We have been working through 12 crystals that contain magnesium to find one with an effective hole mass of 0.56 mₑ, within 0.03 mₑ, by calculating the effective hole mass of each candidate in turn with MS2 in VASP.

Earlier calculations have already given the band gap for every candidate, and these values are collected in the following table.

| candidate | structure | band gap (eV) |
|---|---|---|
| MgHgTeSe | Pmm2 | 0.716 |
| MgZnO2 | P4/mmm | 1.664 |
| MgHgSe2 | P6_3mc | 0.505 |
| Mg3CdSeS3 | Amm2 | 2.441 |
| CaMg2N2 | P-3m1 | 2.410 |
| Mg4HfTiSe8 | P222_1 | 0.974 |
| MgCdTeSe | Pmm2 | 1.557 |
| SrMg2N2 | P-3m1 | 2.112 |
| Mg2GeO4 | spinel | 3.449 |
| MgMnTeSe | Pmm2 | 1.918 |
| MgCdHg2SeS3 | Pm | 0.564 |
| Mg4HfTiS8 | P222_1 | 1.419 |

Within crystals that contain magnesium, earlier results show the band gap and the effective hole mass rising together for the most part, with a larger band gap mostly meaning a larger effective hole mass, and this informed the order of the search.

The first candidate was MgCdTeSe, whose effective hole mass came out as 0.35 mₑ.

This is too low, so we turned next to a crystal with a larger band gap, namely CaMg2N2, whose band gap is 2.410 eV. It gave 0.48 mₑ.

The result was too low. We therefore chose a candidate with a larger band gap, Mg3CdSeS3 with 2.441 eV, and obtained 0.54 mₑ.

The search therefore stopped with this crystal as the one being looked for.